The biaxial strain in the (100) plane at which SiO2 (Pccn) reaches a given mean nearest-neighbour distance

This part of the data set asks at which biaxial strain in the (100) plane the mean nearest-neighbour distance of SiO2 (Pccn) reaches 1.619 Å, within 0.001 Å. The answer comes from calculations with PBEsol in VASP 6.6.1. Calculations exist at -0.8, 0, +0.8 and +1.6 %. Settings in between were not run.

At -0.8 %, the first calculation gives 1.613 Å. We know that stretching a crystal usually moves its atoms apart. With the value so far too low, the next run is placed at 0 %. It gives 1.616 Å. A straight line through the last two runs reaches the target at about +0.80 %. The nearest available setting is +0.8 %, which gives 1.619 Å. That lies close enough to the target of 1.619 Å, so no further runs are needed.